We look for the thickness of a film with (001) faces at which the band gap of LuN (rock salt) reaches 0.405 eV, within 0.030 eV, using PBE in Quantum ESPRESSO. We can run at 4.7, 7.1, 9.5 and 11.8 Å only.

The first run, at 11.8 Å, gives 0.248 eV. Since the opening run used a limiting setting and its value was too low, only one side is left to try. Running 9.5 Å next gives 0.312 eV.

Going further in the same direction, 7.1 Å returns 0.412 eV. That is close enough to the target of 0.405 eV, and the search stops here.

The runs described above are listed below in the order they were made.

```
thickness (Å)  band gap (eV)
11.8                   0.248
9.5                    0.312
7.1                    0.412
```